## Target band gap in crystals of three elements

Task: find which of 10 crystals of three elements has a band gap of 5.640 eV, within 0.200 eV. Band gap calculated one candidate at a time with HSE06@PBE in GPAW 26.7.0. Before the runs, all structures had been relaxed with PBEsol.

Candidates with their known mean atomic mass:

| candidate | structure | mean atomic mass (u) |
|---|---|---|
| Sr4TeO3 | Pm-3m | 66 |
| ZnBe3O4 | Pm | 20 |
| LuPO4 | I4_1/amd | 45 |
| CsRb3H4 | Pm-3m | 49 |
| Zr3HfO8 | Pm | 48 |
| Y5AlN6 | P31m | 46 |
| GeC2O6 | C222 | 21 |
| MgZn5Te6 | Pmm2 | 93 |
| NaYSe2 | R-3m | 67 |
| ZnPbTe2 | R3m | 132 |

Previous results for crystals of three elements: higher mean atomic mass, mostly smaller band gap. Used to order the candidates. First candidate: CsRb3H4. Band gap: 3.371 eV. Below target, so lower mean atomic mass next: ZnBe3O4, mean atomic mass 20 u, gives 5.704 eV. This is the crystal sought. Search closed.